Which strain along [0001] under uniaxial stress gives ZrSi3GeSnN8 (R3m) a minimum direct gap of 2.979 eV, within 0.020 eV? Runs with PBE0@PBE in GPAW settle it. Before these calculations, each structure was relaxed with r2SCAN. Runs are possible only at the following settings: -1.2, 0, +1.2 and +2.4 %.

Starting at +2.4 % gives 2.638 eV.

Starting at the extreme setting left a value that is too low. Every remaining setting lies on one side. The next run uses +1.2 % and gives 2.773 eV.

The last step moved toward the target but fell short. A run further on, at 0 %, gives 2.897 eV.

A linear estimate from the last two runs puts the target near −0.8 %. The closest setting, −1.2 %, gives 2.982 eV.

This meets the target of 2.979 eV within the tolerance, and the search ends after four runs.